Target: a density of 7.72 g/cm³ ± 0.08 g/cm³ for MgHg3O4 (P3m1). Setting varied: share of O replaced by S. Method: PBEsol, run in the unnamed code. Runs are possible only at the following settings: 0, 25, 50, 75 and 100 %.

At 100 % the first run gives 6.35 g/cm³.
An extreme setting was tried first, and its value is too low. The search therefore moves to the remaining side, starting with 75 %, which yields 6.88 g/cm³.
Drawing a straight line through the last two results puts the target near 35 %. The run at 25 %, the nearest setting, gives 7.99 g/cm³.
The runs at 25 % and 75 % bracket the target. A run at 50 %, between them, gives 7.57 g/cm³.
No setting meets the target. 25 % and 50 % are neighbours whose results bracket 7.72 g/cm³, but neither lies within the tolerance. The closer is 50 %, with 7.57 g/cm³. A straight line between the two reaches 7.72 g/cm³ at about 41 %.